# Strain along [001] under uniaxial stress and the volume per atom of Al2Ga2InN5 (Cm)

The task is to locate the strain along [001] under uniaxial stress for which the volume per atom of Al2Ga2InN5 (Cm) equals 12.10 Å³, with a tolerance of 0.01 Å³. All runs use PET-OMat-S in UPET. Runs can be carried out at 0, +0.8, +1.6 and +2.4 %, and at no other settings.

A first calculation is made at 0 % and gives 12.04 Å³. Given that stretching a crystal usually gives it more volume, and that the present value is too low, the setting +0.8 % follows. Its result is 12.07 Å³. According to a linear estimate from the last two runs, the target lies at about +1.60 %. A run at the nearest available setting, +1.6 %, gives 12.10 Å³. Since the target of 12.10 Å³ is met within the tolerance, the search stops here.